Locating a target mean nearest-neighbour distance for CoSi2 (fluorite) by scanning the biaxial strain in the (001) plane

For CoSi2 (fluorite), the biaxial strain in the (001) plane giving a mean nearest-neighbour distance of 2.3284 Å within 0.0010 Å is sought through PET-OMat-S calculations in UPET 0.3.1. The accessible settings are limited to -2, -1, 0, +1 and +2 %.

We start at 0 % and obtain 2.3196 Å. Physical reasoning sets the next step: stretching a crystal usually moves its atoms apart. As the value is too low, the search continues at +1 % and obtains 2.3281 Å. Since this matches the target of 2.3284 Å within the tolerance, no further runs are needed.